The aim is to find the pressure at which the lattice parameter a of CdZnS2 (P-4m2) reaches 3.90 Å, within 0.01 Å. This is determined by calculations with PBEsol in the unnamed code. Calculations are available only at the following settings: 0, 1.5, 3 and 4.5 GPa.

Starting at 0 GPa, the calculation returns 3.93 Å.

It is known that pressure usually shortens the lattice parameters. As the value was too high, the search moved to 1.5 GPa, and the result was 3.90 Å. This is within the tolerance, and the search was stopped after two runs.